### Selecting from crystals of space group C2 by band gap

Which of 9 crystals of space group C2 has a band gap of 2.17 eV, to within 0.20 eV? To answer this, the band gap is calculated for one candidate at a time, with HSE06 in VASP. The calculations use structures that had previously been relaxed with r2SCAN. The mean atomic mass of each candidate is known already. The values are these:

<table>
<tr><th>candidate</th><th>mean atomic mass (u)</th></tr>
<tr><td>Zr3HfSe7S</td><td>86.42</td></tr>
<tr><td>LuYSi2O7</td><td>39.28</td></tr>
<tr><td>In2CdSe2S2</td><td>80.59</td></tr>
<tr><td>TiSi2O6</td><td>22.23</td></tr>
<tr><td>BaCa3Pd2O6</td><td>47.20</td></tr>
<tr><td>YScTa2O8</td><td>51.98</td></tr>
<tr><td>AlGaInSbAs2</td><td>80.52</td></tr>
<tr><td>AlGaCu2Te2Se2</td><td>79.62</td></tr>
<tr><td>In5As3P2</td><td>86.08</td></tr>
</table>

For crystals of space group C2, previous results indicate that the band gap is mostly smaller where the mean atomic mass is higher. The search makes use of this when choosing the next crystal. First, AlGaInSbAs2 is calculated, giving 0.83 eV. Since the value falls short of the target, the next candidate should have a lower mean atomic mass. This is AlGaCu2Te2Se2, at 79.62 u, which yields 1.51 eV. As the result lies below the target, the next choice is BaCa3Pd2O6, with a lower mean atomic mass of 47.20 u. It gives 2.18 eV. Since this agrees with 2.17 eV, the crystal sought has been found, after three runs.